The goal is a volume per atom of 20.42 Å³ for ZnAlAsS (R3m), give or take 0.09 Å³. The question is what share of As replaced by P gets there. We use PBEsol calculations in VASP to find out. Runs were possible at a fixed set of settings only. These were 0, 33.3, 66.7 and 100 %.

The search begins at 0 %, with a result of 21.11 Å³.

A value that is too high at an end of the range leaves just one direction to go. So the search moves to 66.7 %. This run gives 20.24 Å³.

Somewhere between 0 % and 66.7 % is the right setting. We test 33.3 % and get 20.67 Å³.

So the search stops here. The results for 33.3 % and 66.7 %, which are neighbours, enclose 20.42 Å³. Still, neither is within the tolerance. The closer result belongs to 66.7 %: 20.24 Å³. A straight line between the two would meet the target at about 53 %.